The aim was to identify, among 11 crystals of space group P-3m1, a crystal whose density equals 10.2 g/cm³ to within 0.2 g/cm³. Calculations at the SevenNet-l3i5 level were run with SevenNet for one candidate at a time.

Known values of the mean atomic mass for the candidates are listed as follows.

```
candidate   mean atomic mass (u)
LaAl2Pb2                     121
Ba3ZrSn2O9                    59
SrMg2As2                      57
Sc2GaInSe6                    75
MnPtTe2                      126
CuAu2Sn3                     136
Hf2NbO6                       61
LuYAl2O6                      41
LiNbO2                        33
Ca9Ge2SnO3                    45
RbAgBr2                       88
```

In earlier results for crystals of space group P-3m1, candidates with a higher mean atomic mass mostly showed a higher density as well. The search is directed accordingly.

The search was started with Ca9Ge2SnO3. Its density was found to be 3.4 g/cm³.

Since the last result was too low, a candidate with a higher mean atomic mass was taken. For CuAu2Sn3 (136 u), 10.1 g/cm³ was obtained.

This crystal meets the tolerance and is recorded as the result of the search, which required two runs.